We search 12 crystals that contain arsenic for a minimum direct gap of 1.41 eV, within 0.06 eV, and calculate the minimum direct gap for one candidate at a time with SCAN in GPAW. We first relax all structures with PBEsol and then carry out the calculations on them.

The following table gives the mean atomic mass for each candidate, which is known before the search.

| candidate | structure | mean atomic mass (u) |
|---|---|---|
| GaAs | zinc blende | 72 |
| Al2BAs3 | P3m1 | 48 |
| Al4Ga2As5P | P3m1 | 54 |
| Al3Ga2As3P2 | Cm | 51 |
| GaInAs2 | P-4m2 | 84 |
| Al4GaAs5 | Imm2 | 55 |
| AlInSbAs | Pmm2 | 85 |
| Ga2AsP | R3m | 61 |
| GaInAsP | P3m1 | 73 |
| Al2InSbAs2 | Imm2 | 73 |
| GaIn2As2P | Cm | 80 |
| Al2BAs2P | P3m1 | 41 |

The choice follows a trend from earlier results. In crystals that contain arsenic, the minimum direct gap is mostly smaller when the mean atomic mass is higher.

We begin the search with AlInSbAs. Its minimum direct gap comes out as 0.38 eV. With the result below the target, we turn to a lower mean atomic mass. The candidate Ga2AsP has a mean atomic mass of 61 u and gives 1.41 eV. The search stops here, after two runs, because this crystal meets the target closely enough.